We are given 13 crystals that contain tellurium and need one with a maximum atomic spin moment of 3.0 μB, to within 0.1 μB. Candidates are calculated one by one using PBEsol in GPAW. For each candidate, the volume per atom from earlier calculations is listed here.

```json
[
  {"candidate": "CrCoTe2", "structure": "P-3m1", "volume per atom (Å³)": 19.1},
  {"candidate": "MnTeS", "structure": "Pca2_1", "volume per atom (Å³)": 16.9},
  {"candidate": "Fe2SbTe", "structure": "P-6m2", "volume per atom (Å³)": 16.8},
  {"candidate": "Ba3Fe2TeO5", "structure": "P4/mmm", "volume per atom (Å³)": 17.5},
  {"candidate": "Mn2ZnTe3", "structure": "P-3m1", "volume per atom (Å³)": 21.9},
  {"candidate": "VTeF2", "structure": "P4/mmm", "volume per atom (Å³)": 19.3},
  {"candidate": "MnZnTe2", "structure": "P4/mmm", "volume per atom (Å³)": 22.4},
  {"candidate": "Fe2TeSe", "structure": "P-6m2", "volume per atom (Å³)": 16.2},
  {"candidate": "Mn4Te3Se", "structure": "P-6m2", "volume per atom (Å³)": 19.8},
  {"candidate": "LiTiTe2", "structure": "P-3m1", "volume per atom (Å³)": 22.3},
  {"candidate": "Fe4Te3Se", "structure": "P-6m2", "volume per atom (Å³)": 16.7},
  {"candidate": "MnCdTe2", "structure": "P4/mmm", "volume per atom (Å³)": 25.0},
  {"candidate": "MnNiTe2", "structure": "R-3m", "volume per atom (Å³)": 19.7}
]
```

Among crystals that contain tellurium, earlier results show that the maximum atomic spin moment is mostly larger where the volume per atom is larger. This rule guides the search.

The first candidate is Fe2SbTe, whose maximum atomic spin moment comes out as 1.2 μB.

As the value falls short of the target, the next candidate should have a larger volume per atom. This is Mn4Te3Se, at 19.8 Å³, which gives 3.5 μB.

The last two results, joined by a straight line, point to a volume per atom of about 19.1 Å³. Nearest among those left is CrCoTe2 (19.1 Å³), which yields 3.0 μB.

With this crystal the search ends after three runs.